The question is which biaxial strain in the (11-20) plane brings the density of NiO (R-3m) to 6.934 g/cm³ within 0.010 g/cm³. It is answered by runs with PBEsol in VASP. The available settings are limited to 0, +1, +2 and +3 %.

At +2 %, the first calculation gives 6.963 g/cm³. So far the value is too high. It is known that stretching a crystal usually lowers its density. This points to +3 % as the next setting. The result is 6.899 g/cm³. The search ends without a match. Between the neighbouring settings +2 % and +3 %, the results bracket 6.934 g/cm³. Neither is close enough. The best is +2 %, with 6.963 g/cm³. A straight line puts the target at about +2.5 %.